Calculations with PBEsol in VASP are used to determine the biaxial strain in the (001) plane at which the density of Si5C3 (Cm) equals 2.989 g/cm³, within a tolerance of 0.004 g/cm³. Each run must use one of the following settings: -2.4, -1.6, -0.8 and 0 %.

We begin at 0 % and obtain 2.925 g/cm³. Because the current value is too low and stretching a crystal usually lowers its density, the setting is moved accordingly. The run at -0.8 % gives 2.956 g/cm³. From the last two runs, a linear estimate gives about -1.65 %. The next run is made at -1.6 %, the setting closest to it, with the result 2.986 g/cm³. The result falls within the tolerance, and the search stops after three runs.